Finding the pressure that gives BN (R3m) a target band gap

The aim here is to find the pressure at which BN (R3m) has a band gap of 3.94 eV, within 0.01 eV, using rev-vdW-DF2 calculations in VASP 6.6.1. Only the settings 0, 1.5, 3 and 4.5 GPa are available for runs in this workflow.

A first calculation at 4.5 GPa returns 3.84 eV.
With the first run at the limit of the range giving too low a value, the remaining settings all lie on one side of it. Of these, 1.5 GPa is taken next. The result is 3.96 eV.
The target lies between the results at 1.5 GPa and 4.5 GPa, so the next run is at 3 GPa, between the two. It gives 3.90 eV.
No setting meets the tolerance. The target of 3.94 eV lies between the results for the neighbouring settings 1.5 GPa and 3 GPa, but neither is close enough. The nearer is 1.5 GPa, at 3.96 eV. A straight line between the two results reaches the target at about 2.0 GPa.

For reference, the runs are tabulated below in the sequence in which they were made.

```
pressure (GPa),band gap (eV)
4.5,3.84
1.5,3.96
3,3.90
```